The task is to bring the strain normal to the plane of TiNiPt2Si4 (Pm) to -1.8 %, within 0.3 %, by changing the biaxial strain in the (010) plane. Each run is a PET-OMat-S calculation in UPET. Only a fixed set of settings can be used. These are -2, -1, +1 and +2 %.

The first setting is -2 %. It gives 3.3 %. From physics we know that a crystal that is stretched in a plane usually gets thinner across it. The current value is too high, so we move to +1 %. The result is -1.6 %. It is within the tolerance. So two runs were enough to reach the target.